**Finding the strain along [001] under uniaxial stress at which CuSbS2 (Pnma) reaches a target volume per atom**

At which strain along [001] under uniaxial stress does the volume per atom of CuSbS2 (Pnma) reach 19.95 Å³, within 0.01 Å³? This question is answered by calculations with PBEsol in the unnamed plane-wave code. Calculations can be carried out only at the following settings: -1, -0.5, 0, +0.5 and +1 %.

The first run, at 0 %, gives 20.00 Å³. Because the current value is too high and stretching a crystal usually gives it more volume, the setting is moved accordingly. The run at -1 % gives 19.92 Å³. According to a straight line through the last two points, the target lies at roughly -0.63 %. At -0.5 %, the nearest available setting, the value is 19.96 Å³. Since this is within the tolerance, the search is complete.